Required biaxial strain in the (0001) plane for a given minimum direct gap of InBSbP (R3m)

I need the biaxial strain in the (0001) plane at which InBSbP (R3m) has a minimum direct gap of 0.9 eV, with a tolerance of 0.1 eV. To find it I ran vdW-DF-C09 calculations in SIESTA 5.4.2 at several settings. I can run the calculation at -1.5, 0, +1.5 and +3 % and at no other setting.

At 0 % the result is 0.7 eV.

This is below the target, but one run alone does not show the trend. The second run, at -1.5 %, gives 0.9 eV. This value is acceptable, and I stopped the search.